Aim: find the biaxial strain in the (100) plane at which SnSiO4 (Pmn2_1) has a minimum direct gap of 3.767 eV (tolerance 0.020 eV). Method: HSE06@PBE, run in GPAW 26.7.0. Before these runs the structures were relaxed with a different method, PBEsol. Only -0.75, 0, +0.75 and +1.5 % can be run, and nothing else is available.

Run 1, at 0 %, gives 3.889 eV. The value is too high, but a single run gives no direction. Tried +1.5 % next and got 3.645 eV. A straight line through the last two runs reaches the target at about +0.75 %. Nearest available setting is +0.75 %, which gives 3.763 eV. This is close enough to 3.767 eV, so the search ends here, after three runs.

All runs described above are listed below in the order in which they were made.

| strain (%) | minimum direct gap (eV) |
|---|---|
| 0 | 3.889 |
| 1.5 | 3.645 |
| 0.75 | 3.763 |